# Finding the pressure that gives TaVO5 (P2_1/m) its target volume per atom

The question for TaVO5 (P2_1/m) is at which pressure its volume per atom reaches 12.78 Å³, within 0.02 Å³. We answer it with r2SCAN calculations in VASP. Keep in mind that the calculations can only be done at 0, 1.5, 3, 4.5 and 6 GPa.

We start at 0 GPa and get 12.91 Å³.

So far the result is too high. We know that pressure lowers the volume per atom, so that points to 1.5 GPa as the next setting. It gives 12.79 Å³.

Good enough: it is inside the tolerance band around 12.78 Å³, so no further runs are needed.